Using UPET with PET-MAD-S 1.6, we calculate the shear modulus of 13 crystals of the WC type one at a time, until one reaches 135 GPa within 8 GPa. The table below summarizes the formation energy of each candidate, taken from earlier calculations.

| candidate | formation energy (eV/atom) |
|---|---|
| TaP | -1.01 |
| TaN | -1.34 |
| VN | -1.39 |
| TaC | -0.29 |
| NbN | -1.37 |
| SrLa | 0.13 |
| NbP | -1.11 |
| LuMg | 0.06 |
| AlAg | -0.02 |
| WP | -0.40 |
| CuIr | 0.09 |
| MoP | -0.70 |
| AuRu | 0.50 |

To choose among the candidates, we use a trend seen in earlier results for crystals of the WC type: those with a higher formation energy mostly show a lower shear modulus.

For VN, the first crystal we calculate, the shear modulus is 260 GPa.

The result is above the target. We therefore choose a candidate with a higher formation energy, namely TaC at -0.29 eV/atom, and obtain 120 GPa.

A linear estimate gives a formation energy of about -0.41 eV/atom. Among the remaining candidates, WP comes closest at -0.40 eV/atom. It gives 130 GPa.

This is close enough to the target, so we have found the crystal in question.